WO3 (ReO3 type): strain along [110] under uniaxial stress required for a given minimum direct gap

For WO3 (ReO3 type), which strain along [110] under uniaxial stress gives a minimum direct gap of 1.36 eV within 0.01 eV? Calculations with vdW-DF-C09 in SIESTA decide. The admissible settings are -3, -2, -1 and 0 %, and no others.

The first run is at 0 % and gives 1.55 eV. Since the first run already sat at an end of the range and came out too high, every remaining candidate lies on one side of it. Next: −1 %. Result: 1.51 eV.

The last step went the right way but not far enough, so −2 %, further on, is next. It gives 1.44 eV. The last two runs, joined by a straight line, put the target near −3.1 %. Run at −3 %, the closest available: 1.36 eV. This is within the tolerance, and the search ends.

All runs described above are listed below in the order in which they were made.

```
strain (%)  minimum direct gap (eV)
0                              1.55
−1                             1.51
−2                             1.44
−3                             1.36
```